Which of 14 crystals of space group I-4 has a mean nearest-neighbour distance of 1.5152 Å, to within 0.0500 Å? I answer it with PBE+D3 in CP2K 2026.2, one candidate after another. For each candidate, the mean atomic mass is already known. The table gives it.

```
candidate   mean atomic mass (u)
LiIn2AgSe4                  82.5
AlPO4                       20.3
ZnAl2S4                     35.4
Cu2SnPbTe4                 120.4
LiIn2AgTe4                 106.9
AlInCu2S4                   49.6
Al2CuAgS4                   44.2
BaSrAu4O8                   81.5
MgCdSi2As4                  61.6
BPO4                        17.6
AlNO4                       17.5
AlInCu2Se4                  73.1
CaCu2PbSe4                  86.3
AlInCu2Te4                  97.4
```

Earlier results for crystals of space group I-4 show that those with a higher mean atomic mass mostly have a larger mean nearest-neighbour distance, and I use that to guide the choice.

1. My first calculation is for Cu2SnPbTe4 and gives 2.6900 Å.
2. Since the result lies above the target, I pick ZnAl2S4, whose mean atomic mass is lower at 35.4 u. It gives 2.2745 Å.
3. Too high, so I move to a lower mean atomic mass. AlNO4 has 17.5 u and comes out at 1.4525 Å.
4. A straight line through the last two results puts the target at a mean atomic mass of about 18.9 u. Of the crystals left, BPO4 comes nearest (17.6 u), and it gives 1.4876 Å.

This meets the target 1.5152 Å within the tolerance, and the search ends with this crystal.